# The lattice parameter a of TiS2 (I-42d) as a function of the pressure

Which pressure brings the lattice parameter a of TiS2 (I-42d) to 5.25 Å, within 0.01 Å, was established by successive PET-OMat-S+D3(BJ) calculations with UPET 0.3.1. Only the settings 0, 0.5, 1 and 1.5 GPa can be examined, as the runs are restricted to these values.

At 0 GPa, the initial run yields 5.34 Å.
It is known that pressure usually shortens the lattice parameters. As the result so far was too high, the search continued with 1 GPa, yielding 5.25 Å.
That result falls within the tolerance, which brought the search to an end.